The biaxial strain in the (010) plane at which WMo3Si8 (Immm) has the wanted density

The question is which biaxial strain in the (010) plane gives WMo3Si8 (Immm) a density of 7.077 g/cm³, to within 0.009 g/cm³. I answered it with r2SCAN calculations in VASP. Runs are only available at 0, +0.5, +1 and +1.5 %.

I started at +0.5 % and got 7.135 g/cm³.

Stretching a crystal usually lowers its density. With the current value too high, that points to +1.5 %, and the run there gives 7.017 g/cm³.

A linear estimate from the last two runs points to about +0.99 %, so I ran the nearest setting, +1 %: 7.076 g/cm³.

That is close enough, so the search stops after three runs.